I want to know at which biaxial strain in the (0001) plane the mean nearest-neighbour distance of AlInO3 (R3c) reaches 1.943 Å, within 0.002 Å. I answer this with PBEsol calculations in VASP. The available runs cover -1.6, -0.8, 0, +0.8 and +1.6 % and nothing in between.

I start at 0 % and get 1.935 Å. With the value too low, I used what is known from physics: stretching a crystal usually moves its atoms apart. That pointed me to +0.8 %, and the run gave 1.944 Å. This result meets the target within the tolerance, and two runs were enough.